Using VASP 6.6.1 with PBE+D3(BJ), I searched for the pressure at which the density of ZrSe2 (CdI2 type) comes to 5.747 g/cm³, within 0.010 g/cm³. For this check, the available settings are 0, 0.5, 1 and 2 GPa, so the answer has to come from one of those.

Run 1 at 0 GPa comes out at 5.662 g/cm³. Pressure raises the density. Given that the value is too low, 0.5 GPa is the sensible next setting, and it gives 5.750 g/cm³. This one is inside the tolerance, and the search ends with two runs. For exactly 5.747 g/cm³, interpolation between the runs gives roughly 0.483 GPa.